Finding the biaxial strain in the (10-10) plane at which ScInO3 (R3c) reaches a target in-plane stress

We sought the biaxial strain in the (10-10) plane at which the in-plane stress of ScInO3 (R3c) reaches -2.4 GPa, within 0.3 GPa, using PBEsol calculations in the unnamed plane-wave code. Within this study, runs can be made at -1, -0.5, +0.5 and +1 % and at no other setting.

We started at +1 %, which gives 2.5 GPa. At this stage the result was too high. It is known that more stretching needs more tensile stress, so -0.5 % was chosen next, giving -1.3 GPa. A straight line through the last two runs reaches the target at about -0.93 %. The nearest available setting, -1 %, gives -2.6 GPa. The result agrees with the target of -2.4 GPa within the tolerance, so the search stopped here.